The task was to identify which of 15 antimony-doped crystals has a substitution energy of 2.42 eV within 0.20 eV. The substitution energy was computed successively for individual candidates with r2SCAN+rVV10 in the unnamed plane-wave code. The following table gives the change in volume per atom of the candidates, taken from earlier calculations.

| candidate | crystal structure | defect | change in volume (%) |
|---|---|---|---|
| AlAgHg2S4 | I-42m | Sb-doped, cell of 32 atoms | 2.1 |
| WMoS4 | P-6m2 | Sb-doped, cell of 24 atoms | 3.0 |
| W3MoTe4Se4 | Pm | Sb-doped, cell of 24 atoms | 2.4 |
| GaP | zinc blende | Sb-doped, cell of 54 atoms | 1.4 |
| NbMoTe2Se2 | P-6m2 | Sb-doped, cell of 24 atoms | 3.5 |
| GaN | wurtzite | Sb-doped, cell of 36 atoms | 2.9 |
| Bi2TeO2 | I4/mmm | Sb-doped, cell of 25 atoms | 0.7 |
| Al4SeC2S | I-4 | Sb-doped, cell of 64 atoms | 1.0 |
| Li2MgBi | P4/mmm | Sb-doped, cell of 32 atoms | -0.9 |
| ZnGeN2 | P3m1 | Sb-doped, cell of 36 atoms | 2.6 |
| ZnCd2Te3 | Imm2 | Sb-doped, cell of 30 atoms | 1.7 |
| PdSeS | P2_1/c | Sb-doped, cell of 24 atoms | -2.4 |
| GeSnBi4Te8 | C2/m | Sb-doped, cell of 28 atoms | -1.5 |
| ZnSiN2 | Pna2_1 | Sb-doped, cell of 32 atoms | 4.0 |
| SrAgBiSe3 | P2_1/m | Sb-doped, cell of 24 atoms | -0.7 |

Earlier results establish a tendency within antimony-doped crystals: those with a larger change in volume per atom mostly have a higher substitution energy. The candidates were chosen with this in mind.

1. For Sb-doped Li2MgBi, the first candidate, the calculation yields -0.34 eV.
2. Since the result is too low, Sb-doped AlAgHg2S4, whose change in volume per atom is larger at 2.1 %, was calculated next, giving 1.91 eV.
3. Linear estimation from the two most recent results points to a change in volume per atom of about 2.8 %. Among the remaining crystals, Sb-doped GaN, with 2.9 %, is closest and gave 4.94 eV.
4. Fitting a straight line to the last two points, the target corresponds to a change in volume per atom near 2.2 %. Sb-doped W3MoTe4Se4, at 2.4 %, is the nearest candidate left and yields 2.47 eV.

This agrees with the target of 2.42 eV within the tolerance, so this crystal is the one sought, identified after four runs.